**SiGe5 (P-3m1): volume per atom against biaxial strain in the (0001) plane**

SiGe5 (P-3m1): vary biaxial strain in the (0001) plane until the volume per atom is 21.9 Å³ (tolerance 0.1 Å³). Calculated with SCAN using GPAW 26.7.0. Runs are available only at -3, -2, -1 and 0 %.

Run 1, at 0 %: 22.3 Å³.

−1 % was chosen next because stretching a crystal usually gives it more volume and the value so far is too high. It gives 21.9 Å³. That meets the tolerance. No further runs needed.